Search over pressure for a set maximum zone-centre phonon frequency without LO shift in Au2S (Pn-3m)

Calculations with AM05, run in VASP, are used to find the pressure at which Au2S (Pn-3m) has a maximum zone-centre phonon frequency without LO shift of 402 cm⁻¹ to within 2 cm⁻¹. Runs can be performed only at 0, 1.5, 3 and 6 GPa.

Starting at 3 GPa gives 426 cm⁻¹. The value is too high. With only one run the direction is unknown, so a second run follows at 6 GPa, giving 446 cm⁻¹. A linear estimate from the last two runs puts the target near −0.6 GPa. The closest setting available, 0 GPa, gives 403 cm⁻¹. The result is close enough to the target, and no further runs are needed.